For LiAl (Fd-3m), we search for the share of Al replaced by Zn that gives a lattice parameter a of 6.325 Å within 0.002 Å, using PET-MAD-S 1.6 in UPET 0.3.1. The data set contains runs at 0, 3.12, 6.25 and 12.5 % only.

We start at 12.5 % and obtain 6.289 Å. A value that is too low at the outermost setting leaves only one direction open. The search therefore tries 3.12 % next and obtains 6.324 Å. This lies within the tolerance, so the search stops.